Screening crystals that contain cobalt by density of states near the Fermi level

We search 11 crystals that contain cobalt for a density of states near the Fermi level of 0.49 states/eV per atom, within 0.03 states/eV per atom, calculating one candidate at a time with PBEsol in VASP 6.6.1. The table lists the mean nearest-neighbour distance of every candidate, taken from earlier calculations.

| candidate | mean nearest-neighbour distance (Å) |
|---|---|
| CoNiSn2 (Pnnm) | 2.556 |
| Al5CoNi2Ru (Pmm2) | 2.398 |
| CoW5 (Cmmm) | 2.651 |
| CoAgIr (Imm2) | 2.551 |
| Co2AgIr (P4/mmm) | 2.611 |
| AlCo6Cu (P4/mmm) | 2.461 |
| YCo2Si2 (I4/mmm) | 2.394 |
| CoNiSb2O6 (P4mm) | 1.940 |
| Fe2CoPdB2 (Cm) | 2.094 |
| Co3Au (Cu3Au type) | 2.575 |
| Co2NiPt4Ir (P4/mmm) | 2.609 |

For crystals that contain cobalt, earlier results link a larger mean nearest-neighbour distance to a higher density of states near the Fermi level in most cases. We let this steer the search.

First we calculate CoW5, which gives a density of states near the Fermi level of 0.91 states/eV per atom. The value is too high. Next comes YCo2Si2, whose mean nearest-neighbour distance of 2.394 Å is smaller, and it gives 0.56 states/eV per atom. We need a lower value, so we choose Fe2CoPdB2, with a smaller mean nearest-neighbour distance of 2.094 Å. Its result is 0.86 states/eV per atom. Fe2CoPdB2 goes the wrong way. The rule of thumb fails here, and other factors besides the mean nearest-neighbour distance matter. We need a lower value, so we choose CoNiSb2O6, with a smaller mean nearest-neighbour distance of 1.940 Å. Its result is 0.49 states/eV per atom. The result lies within the tolerance of the target, which makes this the crystal we seek.